### Selecting one of the films with (11-20) faces that contain oxygen by electron affinity

The aim was to find, among 15 films with (11-20) faces that contain oxygen, one whose electron affinity is 4.94 eV to within 0.20 eV. I used PBE0@PBE in GPAW 26.7.0 and calculated one candidate at a time. All calculations start from structures that I relaxed earlier with PBEsol. For each candidate, the band gap is already known from earlier calculations. I collect these values in the following table.

```
candidate         crystal structure                    film  band gap (eV)
Li2Ga2S3O(11-20)                  –   8 Å, O at the surface          4.160
LiBiO3(11-20)                  R-3c                  10.8 Å          1.948
MgZnO2(11-20)                  P3m1                   8.2 Å          4.667
KBrO3(11-20)                      –  12 Å, O at the surface          6.299
NaNbO3(11-20)                   R3c                   5.5 Å          5.876
LaYO3(11-20)                   P3m1                   5.7 Å          4.582
Li2TaNbO6(11-20)                R-3                   7.7 Å          5.402
LiInO2(11-20)                  R-3m                   7.9 Å          3.717
Sr2SO(11-20)                   R-3m                   7.8 Å          3.955
LiAlO2(11-20)                  R-3m                   9.8 Å          5.912
LaAlO3(11-20)                  R-3c                  10.7 Å          6.236
LiTaO3(11-20)                   R3c                   7.7 Å          5.671
BeO(11-20)                 wurtzite                  13.5 Å          8.372
CdSnO3(11-20)                   R-3                   5.5 Å          3.416
MgGeO3(11-20)                   R-3                   9.9 Å          5.132
```

For films with (11-20) faces that contain oxygen, earlier results indicate that a larger band gap mostly goes with a smaller value of electron affinity, and I chose the candidates with this in mind.

My first calculation was for MgZnO2(11-20). The result is 2.94 eV. The result lies below the target, so the next candidate was CdSnO3(11-20), with a smaller band gap of 3.416 eV. Its result is 4.85 eV. This crystal meets the target of 4.94 eV, and I ended the search here.